The task is to pick, from 9 crystals that contain gallium, a crystal whose effective electron mass is 0.20 mₑ, give or take 0.01 mₑ. Each candidate is calculated in turn with PBEsol+D3(BJ), using GPAW. The crystal structures used here were relaxed beforehand with a different method, r2SCAN.

For each candidate, the band gap is already known from earlier calculations. The table that follows lists them.

| candidate | band gap (eV) |
|---|---|
| Al2Ga6AsP7 (P3m1) | 1.2 |
| AlGa2As2P (Cm) | 1.3 |
| Ga3InAsP3 (Cm) | 0.9 |
| Ga6SbAsP4 (C222) | 0.8 |
| Ga6In2SbAsP6 (P1) | 0.6 |
| AlGa2In3P6 (Cm) | 0.9 |
| Ga3InSbP3 (Cm) | 0.4 |
| Ga5As3P2 (Imm2) | 1.0 |
| AlGa5N6 (R3) | 2.3 |

Earlier calculations on crystals that contain gallium show a trend that guides our choice: crystals of this kind with a larger band gap mostly have a larger effective electron mass.

We begin the search with AlGa2As2P. The result is 0.09 mₑ. Since the value is too low, a crystal with a larger band gap is chosen next. This is AlGa5N6, with 2.3 eV, and it gives 0.20 mₑ. We can stop here: this crystal meets the target of 0.20 mₑ.